The aim is to locate the pressure for which CaZrPd4Bi2 (R-3m) has a mean nearest-neighbour distance of 2.7818 Å, accurate to 0.0010 Å, and VASP calculations at the PBEsol level serve this purpose. Only the settings 0, 2, 4 and 8 GPa are accessible to the calculations, which restricts the comparison to these points.

A calculation at 8 GPa provides the starting value of 2.7619 Å.
The result so far was too low, and since pressure usually brings the atoms closer together, the next run used 2 GPa, which gave 2.7813 Å.
The result is therefore close enough to the target, and the search concluded after two runs.